### Selection of crystals of three elements by minimum direct gap

Calculations with PBE0@PBE in GPAW are used to search 10 crystals of three elements for a minimum direct gap of 3.85 eV, within 0.30 eV. One candidate is calculated at a time. The crystal structures used here had previously been relaxed with PBE.

The table below lists the known mean atomic mass for each candidate.

```
candidate,structure,mean atomic mass (u)
LaNbO4,P-4m2,49.3
Nb2Pd3Se8,Pbam,87.4
Cd4Se3S,Cm,89.8
LiHF2,R-3m,11.5
RbSnBr3,cubic perovskite,88.8
Be3PbO4,P-62c,37.3
CsClO3,R3m,43.3
Hf2SnN4,Imma,76.0
CsPbCl3,Pnma,89.3
Cs2RbF3,I4/mmm,68.0
```

Within crystals of three elements, earlier results show a smaller minimum direct gap for most of those with a higher mean atomic mass. This serves as a guide in choosing among the candidates.

1. The initial candidate is Cs2RbF3, which gives 8.16 eV.
2. With the result too high, a candidate with a higher mean atomic mass is selected, namely CsPbCl3 at 89.3 u. It yields 5.24 eV.
3. To lower the result, the next crystal has a higher mean atomic mass: Cd4Se3S, at 89.8 u. Its calculation gives 2.05 eV.

After three runs, no untried candidate lies within the expected range of mean atomic mass, which runs from 89.3 u to 89.8 u. The nearest value recorded was 5.24 eV, for CsPbCl3. The search therefore ends here without a result.